The question is which of 13 crystals that contain mercury has a formation energy of -0.2726 eV/atom, within 0.0100 eV/atom. I calculated the formation energy for one candidate at a time, with WC in SIESTA.

This table lists the known mean atomic mass of every candidate.

| candidate | mean atomic mass (u) |
|---|---|
| Cd3HgSeS3 (P3m1) | 89 |
| Zn3Hg3SeS5 (P3m1) | 86 |
| HgTe (P6_3/mmc) | 164 |
| Cd4HgTe4Se (R3m) | 124 |
| Hg3TeS2 (I-4m2) | 132 |
| Cd2Hg5S7 (R3m) | 104 |
| Cd2Hg5Te7 (R3m) | 151 |
| ZnHg2TeSe2 (Immm) | 125 |
| HgAsSe2 (R-3m) | 108 |
| Cd3Hg2Te5 (R3m) | 138 |
| ZnHgSeS (P3m1) | 94 |
| HgTe (wurtzite) | 164 |
| Cd2Hg5Se7 (R3m) | 127 |

Earlier results for crystals that contain mercury show that those with a higher mean atomic mass mostly have a higher formation energy. I used that to choose among the candidates. I started with Cd2Hg5Te7, which gives -0.1970 eV/atom. Too high, so I picked Cd3Hg2Te5, whose mean atomic mass is lower at 138 u. Its result is -0.2478 eV/atom. The last two results, on a straight line, reach the target at a mean atomic mass near 132 u. Among the candidates left, Hg3TeS2 is nearest with 132 u. It comes out at -0.2336 eV/atom. With Hg3TeS2, the rule of thumb failed. Other factors besides mean atomic mass matter here. Since the value is above the target, the next choice is ZnHg2TeSe2, whose mean atomic mass is lower at 125 u. The result is -0.2362 eV/atom. The result is above the target. I moved to a crystal with a lower mean atomic mass, Cd4HgTe4Se with 124 u. It comes out at -0.2671 eV/atom. So this is the crystal that meets -0.2726 eV/atom.